The question: which of 11 crystals that contain silicon has a minimum direct gap of 5.9 eV, within 0.2 eV? The minimum direct gap is calculated with PBEsol+D3(BJ) in Quantum ESPRESSO, one candidate at a time. The atomic positions and cells had already been relaxed with PBE. The candidates and their known mean atomic mass:

| candidate | mean atomic mass (u) |
|---|---|
| Si3GeO8 (Cmmm) | 23.74 |
| SiO2 (P3_221) | 20.03 |
| SiPbC2 (P3m1) | 64.83 |
| MgSiO3 (Cm) | 20.08 |
| SiO2 (P6_222) | 20.03 |
| SiSnC2 (P3m1) | 42.70 |
| SiC (zinc blende) | 20.05 |
| SiO2 (rutile) | 20.03 |
| SiO2 (P4_12_12) | 20.03 |
| Si3N4 (P6_3/m) | 20.04 |
| SiO2 (P3_121) | 20.03 |

The trend holds within crystals that contain silicon. Earlier results link a higher mean atomic mass to a smaller minimum direct gap in most cases. So the mean atomic mass guides the choice. First candidate: SiSnC2, with a minimum direct gap of 1.9 eV. The last result is too low. So the next candidate has a lower mean atomic mass: SiO2 (P3_221), at 20.03 u. It gives 5.8 eV. This crystal is the one sought. The search took two runs.